**The density of MgSiO3 (C2/m) as a function of biaxial strain in the (100) plane**

The aim is to find, by calculation with LDA in VASP 6.6.1, the biaxial strain in the (100) plane for which the density of MgSiO3 (C2/m) equals 3.48 g/cm³ within 0.01 g/cm³. Calculations are available at -3, -1.5, 0, +1.5 and +3 % and at no other settings.

The search opens with a run at +3 %, which gives 3.33 g/cm³.

It is known that stretching a crystal usually lowers its density. Given a value that is too low, the search turns to +1.5 %, where the result is 3.38 g/cm³.

The linear estimate from the last two runs is about −1.5 %, and the nearest available setting, −1.5 %, yields 3.48 g/cm³.

Since this falls within the tolerance, the search is complete.

All runs described above are collected in the following table, in the order in which they were carried out.

```
strain (%)  density (g/cm³)
3                      3.33
1.5                    3.38
−1.5                   3.48
```